We searched 11 crystals of four elements for one with an elastic constant C12 of 99 GPa, within 3 GPa, calculating the elastic constant C12 of each candidate in turn with BEEF-vdW in VASP 6.6.1. The formation energy of each candidate was already known from earlier calculations and is listed below.

| candidate | formation energy (eV/atom) |
|---|---|
| MgSn3C4N8 (R-3m) | −0.0440 |
| Ca6SiGeO2 (P4/mmm) | −1.5451 |
| Al4Co2AgRu (I4/mmm) | −0.4471 |
| Al4Co2RhRu (I4/mmm) | −0.7537 |
| Ca2ScTaO6 (Fm-3m) | −3.1674 |
| NbAlPb2O6 (Fm-3m) | −2.2164 |
| MgSnPbTe3 (P3m1) | −0.4891 |
| MgSnPbS3 (P3m1) | −0.8214 |
| Sr2NbAlO6 (Fm-3m) | −3.0914 |
| CaBiAsO6 (P312) | −1.5733 |
| MgZn3C4N8 (R-3m) | −0.1905 |

For crystals of four elements, earlier results had shown that the formation energy and the elastic constant C12 mostly moved in opposite directions, with a higher formation energy giving a lower elastic constant C12. We relied on this when choosing.

1. The calculation for the first candidate, Al4Co2AgRu, gave 93 GPa.
2. That was too low, so a crystal with a lower formation energy came next: Al4Co2RhRu, whose formation energy was −0.7537 eV/atom. It gave 94 GPa.
3. A straight line through the last two results put the target at a formation energy of about −2.2867 eV/atom. Of the candidates left, NbAlPb2O6 came nearest, at −2.2164 eV/atom, and it gave 125 GPa.
4. Drawing a straight line through the last two results gave a formation energy of about −0.9896 eV/atom for the target. We chose MgSnPbS3, whose formation energy of −0.8214 eV/atom was nearest among those left, and obtained 39 GPa.
5. A linear estimate from the last two results placed the target near a formation energy of −1.7947 eV/atom. The closest remaining candidate was CaBiAsO6 (−1.5733 eV/atom), which gave 98 GPa.

That result matched 99 GPa within the tolerance, so the search stopped after five runs.